Effective hole mass of ZrPbSeO2 (P4mm) as a function of biaxial strain in the (100) plane

Aim: find the biaxial strain in the (100) plane at which ZrPbSeO2 (P4mm) has an effective hole mass of 0.52 mₑ, within 0.01 mₑ. Method: PBE, run in CP2K 2026.2. No setting other than -2, -1, 0, +1 and +2 % can be run.

Starting at 0 %, the value comes out at 0.60 mₑ. That is too high, and one run does not show which way to go. A second run at −2 % gives 0.52 mₑ. The result is within the tolerance. The search is complete after two runs.